### Selection of a crystal with a target minimum optical phonon frequency from crystals of the Cu3Au type

The target is a minimum optical phonon frequency of 78.88 cm⁻¹, within 4.00 cm⁻¹, among 9 crystals of the Cu3Au type. The minimum optical phonon frequency is obtained for one candidate at a time from PBE calculations in GPAW.

For all candidates, the mean atomic mass is available beforehand. The values are as follows.

```
candidate  mean atomic mass (u)
Li3Cu                        21
TaCd3                       130
Ti3Sn                        66
Ag3Hg                       131
Co3W                         90
FeCu3                        62
NiCu3                        62
Ni3Si                        51
Ag3Au                       130
```

Among crystals of the Cu3Au type, a higher mean atomic mass has mostly gone with a lower minimum optical phonon frequency in earlier results, and the search makes use of this.

For Ti3Sn, the first candidate, the calculated minimum optical phonon frequency is 157.70 cm⁻¹.

As the value exceeds the target, the next candidate is chosen with a higher mean atomic mass. This is Ag3Hg (131 u), which yields 76.23 cm⁻¹.

Having reached the target after two runs, the search ends with this crystal.